The biaxial strain in the (001) plane at which the mean nearest-neighbour distance of Cu2HgSnSe4 (I-42m) reaches 2.480 Å, within 0.001 Å, was determined by calculations with AM05 in SIESTA. No runs can be made at settings other than -2, -1, 0, +1 and +2 %.

First, a run at 0 % was made, giving 2.484 Å. So far the value is too high. The next setting, −2 %, was picked on the side indicated by the fact that stretching a crystal usually moves its atoms apart, and it gave 2.472 Å. A straight line through the last two runs reaches the target at about −0.7 %. The nearest available setting, −1 %, was run next and gave 2.478 Å. No setting was found that meets the tolerance. The target of 2.480 Å lies between the results for the neighbouring settings −1 % and 0 %, but neither is close enough. The closest is −1 %, with 2.478 Å. A straight line between the two results reaches the target at about −0.7 %.